Our aim was to identify, among 9 crystals of space group I4mm, a crystal with a density of states near the Fermi level of 0.340 states/eV per atom to within 0.002 states/eV per atom. Each candidate's density of states near the Fermi level was calculated in turn with revTPSS in VASP. All calculations start from structures that had previously been relaxed with r2SCAN.

The following table lists the candidates together with their mean atomic mass, known in advance.

| candidate | mean atomic mass (u) |
|---|---|
| InCu2Au2Bi | 140.81 |
| VMoO5 | 32.41 |
| NbMoO5 | 38.41 |
| VWO5 | 44.97 |
| InCu2Au2Sn | 125.76 |
| InCu2AgAu2 | 123.95 |
| WMoO5 | 51.40 |
| InCu2Au2Sb | 126.27 |
| NbWO5 | 50.96 |

For crystals of space group I4mm, previous results indicate that the density of states near the Fermi level tends to be higher where the mean atomic mass is higher, and the choice of the next candidate followed this trend.

A first calculation, for NbMoO5, yielded a density of states near the Fermi level of 0.279 states/eV per atom. That was lower than wanted, so the search continued with InCu2AgAu2, which has a higher mean atomic mass at 123.95 u. Its result was 0.339 states/eV per atom. This is the crystal that was sought, so the search ended here after two runs.